We seek, among 12 crystals that contain sulfur, one whose elastic constant C11 is 92.0 GPa within 3.0 GPa, calculating the elastic constant C11 of one candidate at a time with PET-MAD-S 1.6 in UPET 0.3.1. For each candidate, the volume per atom is already available from earlier calculations:

```
candidate        structure  volume per atom (Å³)
Sn4Te3SeS4             R3m                 28.19
AgS            zinc blende                 22.51
Na2SrPbS4            I-42m                 26.14
WS3              ReO3 type                 25.33
Mg5HgTe3S3            P3m1                 28.44
BaAlS2F             P4/mmm                 19.03
Cu2HgPbS4            I-42m                 22.19
Ge8Sn4Te8Se3S         P3m1                 28.08
Ge2Sn2Se3S            R-3m                 24.16
Mg2GaAgS4            I-42m                 22.14
Ba3ZnP2S            P4/mmm                 33.38
Hg5Te4S             I4/mmm                 27.26
```

Among crystals that contain sulfur, a larger volume per atom has mostly gone with a lower elastic constant C11 in earlier results. The choice of candidate follows this trend.

First, Ge8Sn4Te8Se3S. Result: 74.5 GPa. Since the last result is too low, the next candidate has a smaller volume per atom: Hg5Te4S, at 27.26 Å³, giving 77.7 GPa. Too low, so a crystal with a smaller volume per atom is next: Na2SrPbS4, with volume per atom 26.14 Å³. It gives 63.2 GPa. With Na2SrPbS4, the result moved away from the target. The rule of thumb fails here, so volume per atom is not the only factor. The search continues. Since the last result is too low, the next candidate has a smaller volume per atom: Ge2Sn2Se3S, at 24.16 Å³, giving 93.2 GPa. This meets the target of 92.0 GPa, so the search ends with this crystal.